## Biaxial strain in the plane normal to [001] as a handle on the volume per atom of PtTe2 (P-3m1)

For PtTe2 (P-3m1), we want the biaxial strain in the plane normal to [001] that gives a volume per atom of 23.21 Å³ within 0.04 Å³. Calculations with PBEsol in the unnamed code settle this. Only the settings -3, -2.5, -2, -1, -0.5, 0, +1, +1.5, +2.5 and +3 % are available for runs.

Starting at 0 %, we get 23.01 Å³.

Our value is too low. It is known that stretching a crystal usually gives it more volume. Following that, we try +1 % and obtain 23.19 Å³. That is close enough to the target of 23.21 Å³, and the search stops.